You vary the biaxial strain in the (001) plane for RbAlO2 (Fd-3m) until its volume per atom comes to 16.37 Å³ within 0.01 Å³. The calculations run in UPET with PET-OMAD-S. You can run the calculation only at 0, +0.8, +1.6 and +2.4 %.

Run one uses 0 % and returns 16.31 Å³.
So far the result is too low. We know that stretching a crystal usually gives it more volume. This tells us which side to search, and the next run uses +1.6 %, which gives 16.45 Å³.
The last two runs, joined by a straight line, suggest about +0.69 %. The closest available choice is +0.8 %, and it yields 16.38 Å³.
The value is within the tolerance, and the search ends after three runs.

The following table gathers the runs described above, in the order in which they ran.

```
strain (%)	volume per atom (Å³)
0	16.31
1.6	16.45
0.8	16.38
```